Which of the films that contain phosphorus reaches the wanted electron affinity

The search covers 13 films that contain phosphorus and looks for an electron affinity of 4.7 eV, allowing 0.1 eV. Candidates are calculated singly with PBEsol, using VASP. The following table gives the mean nearest-neighbour distance of the candidates, taken from calculations made earlier.

```
candidate,crystal structure,film,mean nearest-neighbour distance (Å)
AlInSbP(11-20),P3m1,6.4 Å,2.46
In5AsP2N2(100),I-4m2,5.9 Å,2.31
GaIn4AsP4(010),Cm,4.1 Å,2.43
ZnGeAsP(11-20),R3m,7.8 Å,2.31
Ga6As5P(010),Cm,17.9 Å,2.40
K4HgP2(11-20),R-3m,11.2 Å,2.83
Al3Ga2Sb4P(11-20),R3m,8.5 Å,2.56
Al2Ga2InP5(11-20),R3m,3.9 Å,2.31
Ga5SbAs2P2(010),Cm,6.0 Å,2.39
Ga2In3P5(100),I-4m2,4.0 Å,2.39
In5As2P3(11-20),R3m,4.2 Å,2.52
Ga2In2SbAsP2(11-20),–,"8 Å, Sb at the surface",2.44
GaIn4As4P(100),I-4m2,4.2 Å,2.51
```

Since, among films that contain phosphorus, the electron affinity has mostly been smaller where the mean nearest-neighbour distance is larger, the workflow takes this into account when choosing the next candidate.

The search starts with Al3Ga2Sb4P(11-20), and the calculation gives 4.2 eV. The result falls short of the target, so the search moves to AlInSbP(11-20), whose mean nearest-neighbour distance of 2.46 Å is smaller. It gives 4.4 eV. Since the result lies below the target, a crystal with a smaller mean nearest-neighbour distance is taken next: Ga6As5P(010), at 2.40 Å, which gives 4.1 eV. Here the rule of thumb fails: Ga6As5P(010) moves the result away from the target, showing that the mean nearest-neighbour distance alone does not determine it. The workflow continues with another candidate. With the last result too low, In5AsP2N2(100) is chosen next for its smaller mean nearest-neighbour distance of 2.31 Å. Its calculation gives 4.7 eV. This crystal is therefore the one the search was looking for, and the search ends after four runs.